Screening crystals that contain oxygen for a chosen minimum direct gap

This part of the report searches 11 crystals that contain oxygen for one with a minimum direct gap of 1.61 eV, within 0.09 eV, and the minimum direct gap of each candidate is calculated in turn with PBE+D3(BJ) in CP2K 2026.2. The following table summarises the mean nearest-neighbour distance of each candidate as known from earlier calculations.

```
candidate   structure  mean nearest-neighbour distance (Å)
SiO2         I4_1/amd                                1.764
BaSrMgTeO6      F-43m                                2.165
LaAgSO         P4/nmm                                2.524
GeO2           P3_121                                1.761
Zn2Sn3O8         C2/m                                2.054
TlSbO2           P4mm                                2.237
Sr2TeO           R-3m                                2.853
K3IO            Pm-3m                                2.858
AlGaO3            R3m                                1.866
InGaZnO4          R3m                                2.005
Mg2As2O7         C2/m                                1.779
```

Previous results for crystals that contain oxygen reveal a tendency for a larger mean nearest-neighbour distance to accompany a smaller minimum direct gap, and the candidates were chosen with this in mind.

1. The search begins with LaAgSO, for which the calculation gives 1.39 eV.
2. As this is too low, a crystal with a smaller mean nearest-neighbour distance was needed, so TlSbO2 (mean nearest-neighbour distance of 2.237 Å) came next and gave 1.56 eV.

That is within the tolerance, which identifies this crystal as the one being searched for.